# Progress on matching a set band gap among crystals of four elements

We set out to find which of 12 crystals of four elements has a band gap of 3.74 eV, within 0.10 eV, calculating the band gap with HSE06 in VASP for one candidate at a time. We took the crystal structures as relaxed earlier with PBEsol. The following table lists the candidates together with their mean atomic mass, known in advance.

<table>
<tr><th>candidate</th><th>structure</th><th>mean atomic mass (u)</th></tr>
<tr><td>GePbTeSe</td><td>R3m</td><td>121.6</td></tr>
<tr><td>MgZn2CdO4</td><td>I-42m</td><td>41.4</td></tr>
<tr><td>Zn6TeSe4S</td><td>P3m1</td><td>72.3</td></tr>
<tr><td>LiFeNO4</td><td>Pnma</td><td>20.1</td></tr>
<tr><td>Sr2NbRuO6</td><td>P4/mbm</td><td>46.5</td></tr>
<tr><td>InAgGe2O6</td><td>R-3</td><td>46.4</td></tr>
<tr><td>Ge3Sn2Te4Se</td><td>Cm</td><td>104.5</td></tr>
<tr><td>BeCd3SeS3</td><td>P3m1</td><td>65.2</td></tr>
<tr><td>KIn3P2Te2</td><td>P-4m2</td><td>87.6</td></tr>
<tr><td>ScAlCu2O4</td><td>P-3m1</td><td>32.9</td></tr>
<tr><td>LuGaAsP</td><td>Pmm2</td><td>87.6</td></tr>
<tr><td>LaYAl2O6</td><td>P3m1</td><td>37.8</td></tr>
</table>

The selection was guided by the trend seen earlier for crystals of four elements, in which a higher mean atomic mass mostly comes with a smaller band gap. For BeCd3SeS3, the first candidate, the band gap turned out to be 2.04 eV. The result was too low. We therefore chose a candidate with a lower mean atomic mass, LiFeNO4 with 20.1 u, and obtained 3.74 eV. This is the crystal that was sought, so the search ended here after two runs.